Which of the sheets that contain boron has the wanted in-plane Young's modulus

The task is to find which of 10 sheets that contain boron has an in-plane Young's modulus of 179 N/m, within 3 N/m. We calculate the in-plane Young's modulus for one candidate at a time with PET-OMat-S in UPET 0.3.1. Here are the mean nearest-neighbour distances of the candidates, all from earlier calculations.

| candidate | mean nearest-neighbour distance (Å) |
|---|---|
| Al3BN4 | 1.62 |
| BSb | 2.15 |
| BP | 1.85 |
| BAs | 1.96 |
| AlBSb2 | 2.28 |
| AlBP2 | 1.97 |
| GeBTe | 2.16 |
| AlBAs2 | 2.07 |
| AlBN2 | 1.54 |
| AlB3N4 | 1.50 |

Earlier results for sheets that contain boron show that those with a larger mean nearest-neighbour distance mostly have a lower in-plane Young's modulus. We use this to guide the choice.

The search begins with Al3BN4. Its in-plane Young's modulus is 131 N/m.

The value is below the target, so we go to a smaller mean nearest-neighbour distance. AlB3N4, with 1.50 Å, gives 180 N/m.

With this result, the crystal we were after has been found.